For TaWN2 (P-6m2), the question was which share of W replaced by Cr would bring the volume per atom to 10.39 Å³, within 0.05 Å³. Runs with PBEsol in VASP were made to settle it. Only 0, 25, 50, 75 and 100 % were open to calculation, so the answer had to be chosen from among these values.

The first run, at 100 %, gave 9.43 Å³. With the first run at the end of the available range and its result too low, every remaining candidate lay on one side. We took 50 % next and obtained 9.98 Å³.

That step moved in the right direction but fell short, so we went on to 25 % and obtained 10.22 Å³. A straight line through the last two runs reached the target at about 7 %. The nearest available setting was 0 %, which gave 10.37 Å³. With 10.37 Å³ at 0 %, the target of 10.39 Å³ was met after four runs.